This section searches 11 crystals of space group Fm-3m that contain cobalt for one whose degree of spin polarisation near the Fermi level is 64.03 %, within 1.00 %. Each candidate is calculated separately with PBEsol in GPAW 26.7.0.

The table below lists the mean nearest-neighbour distance of each candidate as obtained in earlier calculations.

| candidate | mean nearest-neighbour distance (Å) |
|---|---|
| Ba2CoMoO6 | 2.13 |
| CoW3 | 2.66 |
| K2CoAgF6 | 2.17 |
| Sr2CoWO6 | 2.10 |
| Cs2CoAgF6 | 2.22 |
| CoCu3 | 2.44 |
| Co7Pt | 2.51 |
| AlCo3 | 2.43 |
| CoNi7 | 2.45 |
| K3CoF6 | 2.21 |
| Cs2NaCoF6 | 2.21 |

Among crystals of space group Fm-3m that contain cobalt, earlier calculations indicate that those with a larger mean nearest-neighbour distance generally have a lower degree of spin polarisation near the Fermi level, and the selection was made on this basis.

CoW3 is calculated first and gives 11.40 %. To raise the result, a candidate with a smaller mean nearest-neighbour distance is selected: Cs2CoAgF6 (2.22 Å), giving 71.36 %. The value exceeds the target. The next candidate therefore has a larger mean nearest-neighbour distance: AlCo3, at 2.43 Å, which gives 63.56 %. This crystal is therefore the one sought.